Screening crystals of space group P-3m1 for a target bulk modulus

Which of 12 crystals of space group P-3m1 has a bulk modulus of 77 GPa, within 10 GPa? The bulk modulus is calculated for one candidate at a time, with PET-OMAD-S in UPET. The formation energy of every candidate is known from earlier calculations. We list them below.

```
candidate	formation energy (eV/atom)
Al3AsP2	-0.3265
Ge2Pb	0.2041
Hf2TiC2N	-1.3438
CdPb2SeS2	-0.5271
ZrTa2N3	-1.3999
MgTl2C2	1.2601
YNbBe2Ge2	-0.5381
Y3ZnAg2	-0.3503
ZnPb2Te2S	-0.3525
V4AsPC2	-0.7156
Ta2VC3	-0.6142
Cd6SeS5	-0.5299
```

We choose candidates using a trend in earlier results for crystals of space group P-3m1. In these, the bulk modulus is mostly lower when the formation energy is higher.

For ZnPb2Te2S, the first candidate, the calculated bulk modulus is 51 GPa. This is under the target. Next is YNbBe2Ge2, with a lower formation energy of -0.5381 eV/atom. The result is 127 GPa. The result is above the target. The next choice is CdPb2SeS2, with a higher formation energy of -0.5271 eV/atom. It gives 59 GPa. The result is below the target. The next choice is Cd6SeS5, with a lower formation energy of -0.5299 eV/atom. It gives 76 GPa. This crystal meets the target. The search took four runs.